# Picking one of the crystals of space group R3m to match an elastic constant C44

Target: elastic constant C44 equal to 22.6 GPa within 1.0 GPa, among 9 crystals of space group R3m. Method MACE-MPA-0, code MACE 0.3.16, one candidate per run. For reference, here is the mean nearest-neighbour distance of every candidate, taken from earlier calculations:

\begin{tabular}{lr}
\hline
candidate & mean nearest-neighbour distance (Å) \\
\hline
Al4Ga3As3P4 & 2.399 \\
Mg6CdTe5Se2 & 2.729 \\
InCdSbS & 2.653 \\
Mg5Se2S3 & 2.501 \\
Si9C & 2.234 \\
Si5Sn3 & 2.460 \\
Al4SbAsP2 & 2.425 \\
HfTa2MoC4 & 2.229 \\
Al3GaIn3Sb7 & 2.735 \\
\hline
\end{tabular}

The choice is guided by earlier results for crystals of space group R3m, where a larger mean nearest-neighbour distance mostly came with a lower elastic constant C44.

Mg6CdTe5Se2 first: 11.0 GPa.

Since the value is too low, a smaller mean nearest-neighbour distance is needed. InCdSbS, with 2.653 Å, gives 14.5 GPa.

A linear estimate through the last two runs gives about 2.477 Å in mean nearest-neighbour distance. The closest candidate not yet run is Si5Sn3, at 2.460 Å. It gives 23.0 GPa.

The answer is Si5Sn3, with 23.0 GPa against a target of 22.6 GPa, after three runs.